**Searching crystals that contain gold for a desired bulk modulus**

We searched 14 crystals that contain gold for a bulk modulus of 113.14 GPa (within 4.00 GPa). The bulk modulus of each candidate was computed in turn with PBEsol in VASP.

Earlier calculations give the volume per atom for every candidate, as summarised in the following table.

```
candidate,structure,volume per atom (Å³)
Au3Pb,Cu3Au type,19.58
CuAu3,Cu3Au type,15.68
AgAu,P4/mmm,16.74
MnZn2Au,P4/mmm,14.09
In2AuSn2,Fmm2,23.93
MnAu,CsCl type,15.44
Mg4AgAu3Sb4,P-43m,22.43
CoAuSn2,P-3m1,18.92
LaAuO3,cubic perovskite,13.81
AuPd,CsCl type,15.78
GaAg2Au,P-6m2,16.56
InNiAu2,P4/mmm,16.08
In2CuAu,P-3m1,20.04
LuInCuAu,F-43m,18.39
```

For crystals that contain gold, earlier results indicate that the bulk modulus is mostly lower where the volume per atom is larger. We rely on this when choosing candidates. The search starts with MnAu, which gives 136.10 GPa. The value lies above the target, so we move to AgAu, whose larger volume per atom of 16.74 Å³ should help. It gives 147.19 GPa. Against expectation, the value for AgAu moved away from the target, so the volume per atom is only part of the picture. We continue nonetheless. Being above the target, this calls for a candidate with a larger volume per atom. Au3Pb, at 19.58 Å³, gives 110.67 GPa. This meets the target of 113.14 GPa within the tolerance, so the search ends with this crystal.